Finding a target minimum direct gap within crystals of space group Amm2

Here I try to find, out of 15 crystals of space group Amm2, one whose minimum direct gap is 3.701 eV within 0.100 eV. Each candidate is calculated separately with r2SCAN in GPAW. From earlier calculations, I already have the mean nearest-neighbour distance for every candidate:

```
candidate    mean nearest-neighbour distance (Å)
CaZn3O4                                   1.9785
Si7Ge                                     2.3629
Ca2TaBiO6                                 2.0021
Si5Ge3                                    2.3821
Hf2SnPbO6                                 2.0725
Si6GeSn                                   2.3974
CsSnIBr2                                  3.1740
SrZr2PbO6                                 2.1245
MgZn3Te4                                  2.6597
ZnCd3TeSe2S                               2.5696
PbZrO3                                    2.0878
SrCa3Zn2P4                                2.4784
KNbO3                                     2.0505
Zn3CdO4                                   1.9779
TiGeO3                                    1.8426
```

My choice was guided by earlier results for crystals of space group Amm2. In these, a larger mean nearest-neighbour distance mostly comes with a smaller minimum direct gap.

I start with PbZrO3, whose minimum direct gap comes out at 3.323 eV.

To bring the value up, I pick Ca2TaBiO6, with a smaller mean nearest-neighbour distance (2.0021 Å), and get 3.833 eV.

A linear estimate gives a mean nearest-neighbour distance of about 2.0243 Å. The nearest remaining candidate is KNbO3 with 2.0505 Å, and its result is 3.652 eV.

With this result, the search is complete. This is the crystal I was after.